A search of crystals that contain aluminium for a given effective electron mass

Which of 12 crystals that contain aluminium has an effective electron mass of 0.497 mₑ, within 0.010 mₑ? The effective electron mass is calculated for one candidate at a time with revTPSS in VASP 6.6.1. Before these calculations, the crystal structures had been relaxed with PBE. The following values of band gap come from earlier calculations on the candidates.

```
candidate	structure	band gap (eV)
AlGaCd3SnO8	Cm	0.623
YScAl2O6	P-3m1	3.784
AlGa2In3P6	Pm	1.095
Sc2AlGa3In2O12	R3	2.826
Mg3Al2N4	C2/c	2.670
YAlO3	cubic perovskite	2.864
Sc2AlInN4	Cm	1.331
LaYAl2O6	P-3m1	3.375
Al3As2P	P3m1	1.399
Al3SbAs2	C222	0.972
LaAlO3	cubic perovskite	3.399
Al2GaBN4	P3m1	3.244
```

Earlier results for crystals that contain aluminium show that those with a larger band gap mostly have a larger effective electron mass. This guides the choice of the next candidate.

1. Candidate 1 is Sc2AlGa3In2O12, giving 0.285 mₑ.
2. The result lies below the target, which points to a larger band gap. The next candidate is LaAlO3, with 3.399 eV, and it gives 0.497 mₑ.

With this the search is complete. This crystal meets the target of 0.497 mₑ within the tolerance.